Among 11 crystals of space group I4mm, one with a mean nearest-neighbour distance within 0.0300 Å of 2.6535 Å is sought. Calculations are performed with PBEsol in the unnamed code for a single candidate at a time.

The mean atomic mass of each candidate is already known and is listed below.

```
candidate       mean atomic mass (u)
ZrTi3Ge2                        63.3
SnP                             74.8
Ta2V2Si4As3P                    69.3
ZrTiPb2O6                       64.9
PrBC                            54.6
HfTi3Ge2                        77.9
LaGaNi2Si                       70.8
SnSb                           120.2
BaCa3Nb2Al2O12                  34.5
BaSr2CaSb2O                     87.5
SnAs                            96.8
```

Among crystals of space group I4mm, a higher mean atomic mass has in earlier results mostly gone with a larger mean nearest-neighbour distance, and the selection is guided accordingly.

1. For PrBC, the first candidate, the mean nearest-neighbour distance comes out as 1.7591 Å.
2. As the result falls short of the target, the next candidate should have a higher mean atomic mass. SnSb, at 120.2 u, is chosen and yields 2.8866 Å.
3. According to a linear estimate based on the last two results, the target corresponds to a mean atomic mass of about 106.6 u. SnAs, at 96.8 u, is the closest candidate remaining and gives 2.7036 Å.
4. The last two results, joined by a straight line, point to a mean atomic mass of about 90.4 u. Calculation for the nearest remaining candidate, BaSr2CaSb2O with 87.5 u, returns 2.7938 Å.
5. The result for BaSr2CaSb2O moved away from the target, contrary to the rule of thumb. The mean atomic mass is evidently not the only factor, and the search continues. Since the result is too high, the search moves to a lower mean atomic mass. The candidate HfTi3Ge2, whose mean atomic mass is 77.9 u, gives 2.6619 Å.

It is thus the crystal that was sought, and the search ends here.